Finding the pressure that gives NiCuRu (Fmm2) a target density

The question here is at which pressure the density of NiCuRu (Fmm2) reaches 10.49 g/cm³, within 0.03 g/cm³. We answer it with PET-OMAD-S calculations in UPET 0.3.1. The set of settings that can be run is fixed to 0, 5, 10 and 15 GPa.

The first run, at 10 GPa, gives 10.71 g/cm³. The result so far is too high. Since pressure raises the density, the next run moves to 5 GPa, which gives 10.50 g/cm³. Since the value is within the tolerance, the workflow stops at this point.